Adjusting the strain along [001] under uniaxial stress to reach a target transverse strain in ZnCdTe2 (P-4m2)

We look for the strain along [001] under uniaxial stress at which ZnCdTe2 (P-4m2) has a transverse strain of 0.27 %. A result within 0.06 % of this counts as a match. All runs use PET-MAD-S 1.6 in UPET. It helps to know from the start that runs are possible only at -1.6, -0.8, +0.8 and +1.6 % and at no setting in between.

The first run, at +1.6 %, gives -0.61 %. At this point the result is too low. Here a basic fact helps us: a crystal that is stretched in one direction usually shrinks across it. Following it, we choose -0.8 % for the next run and obtain 0.30 %. This is close enough to the target of 0.27 %, so the search ends after two runs.